At which strain along [11-20] under uniaxial stress does the density of Ga6InSb7 (R3m) come to 5.343 g/cm³, within 0.006 g/cm³? I used PBE calculations in VASP to find out. The answer has to come from runs at -2, -1, 0, +1 and +2 %, as I cannot run at any other setting.

At 0 %, the first run gives 5.313 g/cm³. The current value is too low. From physics, stretching a crystal usually lowers its density. The next setting is therefore -2 %, and there the value is 5.370 g/cm³.

Taking the last two runs and joining them by a straight line gives about -1.1 % for the target. Running -1 %, the closest available, gives 5.340 g/cm³. With this result the search is finished, after three runs in total.